The aim here is to find at which biaxial strain in the (001) plane the volume per atom of Rh (fcc) comes to 13.99 Å³, within 0.02 Å³. I answer this with GFN1-xTB calculations in tblite 0.8.0. Calculations can be carried out only at the following settings: -1.5, -0.75, 0, +0.75 and +1.5 %.

The first run, at +1.5 %, gave 14.45 Å³. The value obtained so far was too high. Since stretching a crystal usually gives it more volume, I chose 0 % as the next setting, which gave 14.22 Å³. The last two runs, joined by a straight line, point to about -1.50 %. At -1.5 %, the closest available setting, I obtained 14.00 Å³. This lies within the tolerance around the target of 13.99 Å³, so I ended the search after three runs.